## Exercise: the biaxial strain in the (0001) plane that gives YScGaN3 (P3m1) a chosen volume per atom

Exercise: at which biaxial strain in the (0001) plane does the volume per atom of YScGaN3 (P3m1) reach 11.378 Å³, within 0.030 Å³? Calculations with PBEsol in VASP answer this. We may compute the crystal at -3.6, -2.4, -1.2 and 0 % and at no other setting.

At 0 %, the first run gives 11.599 Å³. With the value too high and given that stretching a crystal usually gives it more volume, the search moves to -1.2 %. Result: 11.394 Å³. Close enough to 11.378 Å³, within the tolerance. Done.